## Setting the minimum direct gap of AlGa2Ag3S6 (P31c) by variation of strain along [11-20] under uniaxial stress

For AlGa2Ag3S6 (P31c), the strain along [11-20] under uniaxial stress was sought at which the minimum direct gap equalled 1.24 eV to within 0.01 eV. The minimum direct gap was calculated with PBEsol using VASP 6.6.1. Only the settings 0, +0.8, +1.6 and +2.4 % were accessible to the calculations.

A first calculation was carried out at +2.4 % and gave 1.16 eV. Since the first run already lay at an end of the range and fell below the target, the remaining choices lay on a single side. The search moved to +1.6 %, where the result was 1.17 eV. Since the last step had not gone far enough, the next run was made beyond it, at +0.8 %, yielding 1.20 eV. Drawing a straight line through the two most recent results gave an estimate of about −0.27 %. At 0 %, the nearest setting available, the value was 1.24 eV. This met the target of 1.24 eV within the tolerance, and no further runs were made.